The volume per atom of Rh (hcp) as a function of pressure

This brief looks for the pressure at which Rh (hcp) has a volume per atom of 13.41 Å³, to within 0.01 Å³. The calculations use PBEsol and are run with VASP. For reference, the available settings are 0, 1.5, 3, 4.5 and 6 GPa, and no others.

The first run, at 0 GPa, gives 13.54 Å³.

It is known that pressure lowers the volume per atom. With the current value too high, the next setting to try is 3 GPa, which yields 13.41 Å³. This falls within the tolerance, so the search is complete.